### Search among crystals of space group P4/mmm for a set density of states near the Fermi level

There are 10 crystals of space group P4/mmm. We need one with a density of states near the Fermi level of 0.372 states/eV per atom within 0.010 states/eV per atom. Each candidate is run separately with PBE+D3(BJ) in VASP 6.6.1. The table lists the mean nearest-neighbour distance for each candidate, from earlier calculations.

```
candidate  mean nearest-neighbour distance (Å)
GaCuS2                                  2.4625
Tl2BiSb                                 3.3445
AlTlAs2                                 2.7866
AlInO2                                  2.0695
AuSe3                                   2.5868
AgSn                                    3.0843
Na5PF2                                  2.3822
Ga2Cu                                   2.5120
VWSe2N2                                 2.2080
MnPbF6                                  2.0166
```

For crystals of space group P4/mmm, earlier results show a trend: those with a larger mean nearest-neighbour distance mostly have a higher density of states near the Fermi level. The search uses this. Run 1 is Tl2BiSb. The density of states near the Fermi level comes out at 0.460 states/eV per atom. The result is above target. We move to a smaller mean nearest-neighbour distance and pick AgSn (3.0843 Å). Result: 0.374 states/eV per atom. This crystal fits the target 0.372 states/eV per atom. The search ends here, after two runs.